To find the uniaxial strain along z at which MoS2 (P6_3/mmc) attains a band gap of 0.63 eV, within 0.01 eV, we performed a series of PBE+D3(BJ) calculations with the unnamed code. Since runs are possible only at -3, -2.4, -1.8, -0.6 and 0 %, the answer is restricted to these values.

Starting at 0 %, we obtain 0.77 eV. With the first run at the edge of the range giving too high a value, the search could continue in one direction only, and the run at -1.8 % then gave 0.67 eV. The straight line defined by the last two results crosses the target at approximately -2.52 %, so the next run was made at -2.4 %, the nearest available setting. It yields 0.63 eV. The result is thus within the tolerance, and the search concluded after three runs in total.